### Locating the strain along [0001] under uniaxial stress that sets the minimum direct gap of GaIn3O6 (R3)

Calculations with vdW-DF-cx in SIESTA were used to find the strain along [0001] under uniaxial stress at which GaIn3O6 (R3) has a minimum direct gap of 1.155 eV, within 0.010 eV. The geometries come from an earlier relaxation with PBE. The accessible settings are restricted to -2.4, -1.2, 0, +1.2 and +2.4 %.

The first run, at 0 %, gave 1.209 eV. Since one run alone gives no direction and the value was too high, a second run followed at -2.4 %. It yielded 1.290 eV.

Drawing a straight line through the last two results gives about +1.6 % for the target. The closest setting available, +1.2 %, gave 1.153 eV. This lies within the tolerance of the target value. No further runs are needed.